Target: work function of Hf2TaNbC4 (P4/mmm) equal to 2.940 eV, tolerance 0.009 eV. Variable: thickness of a film with (110) faces. Method: RPBE. Program: SIESTA. Prior to these calculations, all structures were relaxed with PBE. Runs are available only at the following settings: 4.6, 6.8, 9.1 and 11.4 Å.

Starting at 6.8 Å, the result is 2.984 eV.

The value is too high, and the direction of change is not yet known. A second run at 4.6 Å gives 2.941 eV.

The tolerance is met. No further runs are made.